This entry seeks the strain along [100] under uniaxial stress at which MgZnO2 (Cm) has a volume per atom of 11.826 Å³. A deviation of 0.009 Å³ is accepted. The runs use PBEsol in VASP. Runs are available only at the following settings: -3, -2, -1 and 0 %.

A first calculation at -2 % yields 11.766 Å³. The value so far is too low. It is known that stretching a crystal usually gives it more volume. The next setting is chosen on the side this points to. That setting is -1 %. It gives 11.809 Å³.

The last step went the right way but not far enough. The next run is further on, at 0 %. It gives 11.852 Å³. Between -1 % and 0 % there is no further setting. Their results enclose the target of 11.826 Å³. Each misses the tolerance. The best available result is 11.809 Å³, from -1 %. Interpolating linearly gives about -0.6 % for the target.